Among 11 crystals that contain aluminium, we look for a mean nearest-neighbour distance of 2.8505 Å, allowing 0.0300 Å. Candidates are calculated one after another with HSE06 in the unnamed code.

For all candidates, the mean atomic mass is known in advance:

| candidate | structure | mean atomic mass (u) |
|---|---|---|
| Y2ScAlO6 | C2/m | 35 |
| AlCuPt2 | I4/mmm | 120 |
| AlInAu6 | P4/mmm | 165 |
| AlIn2AsP2 | Cm | 66 |
| La2ScAlO6 | C2/m | 45 |
| Al2AsP | P-3m1 | 40 |
| AlGaInSb3 | Cm | 96 |
| Al2AsP | P-6m2 | 40 |
| AlInPt6 | P4/mmm | 164 |
| AlP | P6_3/mmc | 29 |
| AlAs | rock salt | 51 |

Earlier results for crystals that contain aluminium show that those with a higher mean atomic mass mostly have a larger mean nearest-neighbour distance, which guides our choice among them.

We start with AlGaInSb3, which gives 2.6876 Å. Since the value falls short, we try AlCuPt2, whose mean atomic mass is higher at 120 u. It gives 2.6376 Å. Against expectation, AlCuPt2 moved the result away from the target. The mean atomic mass is clearly only part of the picture, and we continue. Since the value falls short, we try AlInPt6, whose mean atomic mass is higher at 164 u. It gives 2.7374 Å. The value is too low, and AlInAu6, having a higher mean atomic mass of 165 u, is therefore examined. It gives 2.8709 Å. This crystal fits the search, and no further candidates need to be checked.